This entry documents a search for the pressure at which Ga3AlAs4 (Amm2) attains a change in volume per atom of -9.45 % (tolerance 0.30 %), using PBE in GPAW 26.7.0. Results exist for the settings 2, 4, 6 and 8 GPa only. Intermediate settings were not computed.

The search begins at 6 GPa, where the result is -7.52 %. Being too high, the result calls for a second run. With no direction known from one run, 8 GPa is chosen, giving -9.45 %. This is within the tolerance, and the search ends here.